## Looking through crystals that contain aluminium for the target band gap

Task: among 15 crystals that contain aluminium, locate one whose band gap lies within 0.06 eV of 1.25 eV. Each candidate gets its own LDA calculation in CP2K.

The table lists the formation energy of every candidate, taken from earlier calculations.

```
candidate           formation energy (eV/atom)
AlGa3SbN3 (P3m1)                        -0.510
AlGaIn2Sb4 (I-42m)                      -0.132
Al5GaAs2P4 (Cm)                         -0.547
AlIn4AsP4 (Cm)                          -0.287
Al2InSbAs2 (P3m1)                       -0.263
AlB2 (P6/mmm)                           -0.065
Al2Ni3Cu3 (Pmm2)                        -0.353
TiAl2O5 (Cmcm)                          -3.369
AlP2N3 (C2/m)                           -0.476
Al4AsP3 (P3m1)                          -0.592
Al6AsP5 (Pmm2)                          -0.611
Al2SbP (R-3m)                           -0.189
AlGaO3 (I4/mcm)                         -2.325
Al3Ag (P4/mmm)                          -0.038
Al3GaSb4 (Pm)                           -0.174
```

The choice follows a trend from earlier results: in crystals that contain aluminium, the formation energy and band gap mostly move in opposite directions, so a higher formation energy points to a smaller band gap.

1. Al3GaSb4 goes first, with a band gap of 0.59 eV.
2. Too low. We pick Al6AsP5 with a lower formation energy of -0.611 eV/atom and obtain 1.25 eV.

The result meets the target of 1.25 eV, so this crystal is the answer.